**YZnIn (Imma): matching a target volume per atom through the strain along [010] under uniaxial stress**

Our goal was a volume per atom of 22.784 Å³, within 0.040 Å³, for YZnIn (Imma). The question was which strain along [010] under uniaxial stress gave this, and we found out by calculation with revPBE in SIESTA. We restricted ourselves to -3, -1.5, 0, +1.5 and +3 %, because no calculations could be carried out at any other setting.

As a starting point we chose +1.5 %. The result was 23.142 Å³. At this point the value was too high. We knew that stretching a crystal usually gives it more volume, so we chose −1.5 % as the next setting, on the side that this pointed to. It gave 22.809 Å³. This was within the tolerance, so the search stopped here.